# Selection from crystals of space group R-3m that contain tellurium by elastic constant C13

The search covers 13 crystals of space group R-3m that contain tellurium, with the aim of finding an elastic constant C13 of 28.7 GPa (tolerance 1.0 GPa). Candidates were calculated one after another with PET-OMat-S in UPET 0.3.1.

Values of the mean nearest-neighbour distance from earlier calculations are collected below for all candidates.

```
candidate  mean nearest-neighbour distance (Å)
Pb5TeS4                                   3.04
Ge2TeSe                                   2.89
Ga2TeN                                    2.48
Sn2TeSe                                   3.10
ZnSnTe2                                   2.99
Pb2TeSe                                   3.16
EuPbTe2                                   3.29
CaPbTe2                                   3.23
Al2TeN                                    2.40
CoNiTe2                                   2.63
RbBiTe2                                   3.32
Mn4GeTe5                                  2.91
Pb2TeS                                    3.09
```

Within crystals of space group R-3m that contain tellurium, earlier results link a larger mean nearest-neighbour distance to a lower elastic constant C13 in most cases. The candidates were chosen on this basis.

The search starts with Pb2TeS, which gives 32.0 GPa.

To lower the result, a candidate with a larger mean nearest-neighbour distance was selected: Pb2TeSe, with 3.16 Å. It gives 38.3 GPa.

The result for Pb2TeSe moved away from the target, contrary to the rule of thumb, so the mean nearest-neighbour distance alone does not determine the outcome. The search was continued. To lower the result, a candidate with a larger mean nearest-neighbour distance was selected: RbBiTe2, with 3.32 Å. It gives 16.0 GPa.

The linear estimate from the last two results is a mean nearest-neighbour distance of about 3.23 Å. The closest remaining candidate is CaPbTe2, with 3.23 Å, and it yields 28.1 GPa.

This crystal is the one sought, and the search ends after four runs.